To find a defect formation energy of 4.18 eV within 0.20 eV among 10 point defects in crystals that contain nitrogen, candidates are calculated one at a time with PBEsol in Quantum ESPRESSO 7.5. Earlier calculations give the following values of outward shift of the neighbours for the candidates.

```
candidate	crystal structure	defect	mean outward shift of neighbours (Å)
Zr3CN2	P-3m1	Zr vacancy (next to 6 N), cell of 23 atoms	0.111
Zr3Hf2N5	C2/m	Zr vacancy (site 1 of 2), cell of 29 atoms	0.076
Ti2CN	R-3m	N vacancy, cell of 27 atoms	0.080
TaNbCN	R3m	Nb vacancy, cell of 27 atoms	0.039
Ge3N4	P6_3/m	N vacancy (site 2 of 2), cell of 27 atoms	-0.091
HfNbCN	P4/mmm	Hf vacancy, +1.5% biaxial strain in the (001) plane, cell of 31 atoms	0.030
WMoN2	P-6m2	W-on-Mo antisite, cell of 36 atoms	-0.023
GaInN2	P-4m2	Ga vacancy, cell of 31 atoms	0.323
Sc2InBiN4	P4/mmm	N vacancy (next to 2 In and 4 Sc), cell of 31 atoms	0.047
GaIn2N3	P3m1	Ga vacancy (site 1 of 2), cell of 35 atoms	0.562
```

For point defects in crystals that contain nitrogen, earlier results indicate that the defect formation energy is mostly higher where the outward shift of the neighbours is larger. This guides the choice.

We start with the N vacancy in Ti2CN, whose defect formation energy comes out as 2.70 eV. The value falls short of the target, so the Zr vacancy in Zr3CN2, with a larger outward shift of the neighbours of 0.111 Å, comes next and gives 4.25 eV. This is the crystal sought, and the search ends.